The aim is to locate the biaxial strain in the (100) plane for which the mean nearest-neighbour distance of HfSi3Ge3C (Pmm2) comes to 2.164 Å within 0.001 Å, using PET-MAD-S 1.6 in UPET. Runs are only possible at -3, -2, -1 and 0 %, so the answer has to come from one of those settings.

The search begins at 0 %, which gives 2.187 Å.

Because stretching a crystal usually moves its atoms apart, a result that is too high points toward -2 %. Running that setting gives 2.171 Å.

From a straight line through the last two runs, the target should be met at around -2.9 %. The closest setting is -3 %, and it gives 2.164 Å.

That falls within the tolerance, so no further runs are needed.

Here is the full list of runs, in the same order as I went through them above.

<table>
<tr><th>strain (%)</th><th>mean nearest-neighbour distance (Å)</th></tr>
<tr><td>0</td><td>2.187</td></tr>
<tr><td>-2</td><td>2.171</td></tr>
<tr><td>-3</td><td>2.164</td></tr>
</table>